The lattice parameter c of AlGa3P4 (Pmm2) is to reach 5.5858 Å, within 0.0200 Å, by a suitable choice of share of Ga replaced by In. Calculations with PBE in VASP find it. Runs are possible only at 0, 33.3, 50, 83.3 and 100 %.

The first run, at 100 %, gives 5.8395 Å. Too high already at the end setting: this leaves only the settings on one side. Trying 83.3 % next gives 5.7890 Å. By a straight line through the last two runs, the target lies at about 16 %. Running 0 %, the closest available, yields 5.5030 Å. A straight line through the last two runs reaches the target at about 24 %. The nearest available setting is 33.3 %, which gives 5.5985 Å. This meets the target: at 33.3 % the value is 5.5985 Å, after four runs.